**Exercise: choosing among films with (11-20) faces by electron affinity**

Among 17 films with (11-20) faces, we seek an electron affinity of 2.550 eV, within 0.090 eV. Each trial is one WC calculation in GPAW. The geometries come from an earlier relaxation with another method, PBEsol.

From earlier calculations, the candidates have the following values of band gap.

```
candidate,crystal structure,film,band gap (eV)
InTlS2(11-20),R-3m,7.7 Å,0.925
GaInBiSb(11-20),R3m,9.1 Å,0.432
BiSb(11-20),R3m,6.7 Å,0.188
Zn2TeS(11-20),R3m,8.1 Å,1.909
Li3AgPCl(11-20),R3m,10.6 Å,1.483
NaBiS2(11-20),R-3m,8.0 Å,1.794
MgZnSe2(11-20),R3m,12.2 Å,2.069
AlSb(11-20),wurtzite,13.1 Å,1.073
KBrO3(11-20),R3m,14.8 Å,3.867
ZnSe(11-20),wurtzite,6.0 Å,2.387
AlGaPN(11-20),P3m1,8.6 Å,1.090
SnPbTe2(11-20),R-3m,9.0 Å,0.693
AlGaInP3(11-20),P3m1,5.9 Å,0.527
AlGaO3(11-20),R3c,4.9 Å,2.066
AlBN2(11-20),P3m1,7.1 Å,2.507
BaCaS2(11-20),R-3m,6.3 Å,1.405
Al2GaP3(11-20),P3m1,9.7 Å,0.899
```

Earlier results for films with (11-20) faces show that a larger band gap mostly goes with a smaller electron affinity. This guides the choice.

Calculating Li3AgPCl(11-20) first yields an electron affinity of 2.920 eV. To bring the value down, we choose a larger band gap. Zn2TeS(11-20) has 1.909 eV and gives 3.580 eV. The result for Zn2TeS(11-20) moved away from the target, against the rule of thumb, so band gap is not all that counts. The search goes on. Since the value is too high, AlBN2(11-20) follows, its band gap being larger at 2.507 eV. It yields 2.495 eV. The search ends here: this crystal is the one sought, after three runs.